# Matching a wanted ionisation energy within a set of films that contain silicon

Among 12 films that contain silicon, a crystal with an ionisation energy of 8.4 eV, within 0.1 eV, is sought. The candidates are calculated individually with PBE in GPAW.

The band gap of each candidate is known from earlier calculations and is listed below.

\begin{tabular}{lrrr}
\hline
candidate & crystal structure & film & band gap (eV) \\
\hline
BaLi2Si(100) & Pmmn & 9.3 Å & 0.423 \\
Si3SnC4(11-20) & P3m1 & 6.4 Å & 0.754 \\
ZrSiN2O(010) & Cc & 5.7 Å & 2.418 \\
Si5Se2O8(001) & – & 9 Å, Se at the surface & 2.394 \\
ZnSiBi2(11-20) & R3m & 4.5 Å & 0.456 \\
SiGeSn2(001) & C2/m & 15.0 Å, H-capped & 0.238 \\
SiC(10-10) & wurtzite & 13.4 Å, H-capped & 2.628 \\
SiO2(0001) & P3\_221 & 18.4 Å & 3.692 \\
SiGe2Sn(11-20) & P3m1 & 4.2 Å, H-capped & 2.391 \\
SiGe5C2(11-20) & – & 7 Å, Si at the surface & 0.220 \\
BaSiN2(001) & Cmce & 3.8 Å & 1.266 \\
Si6SnC(11-20) & R3m & 3.8 Å & 0.178 \\
\hline
\end{tabular}

The selection is guided by a trend seen in earlier results for films that contain silicon: those with a larger band gap tend to have a higher ionisation energy.

The first result, for BaSiN2(001), is 2.7 eV.

Since the value falls short of the target, the next candidate has a larger band gap. This is SiO2(0001) (3.692 eV), which yields 8.4 eV.

With this result inside the tolerance, the crystal is identified and the search stops.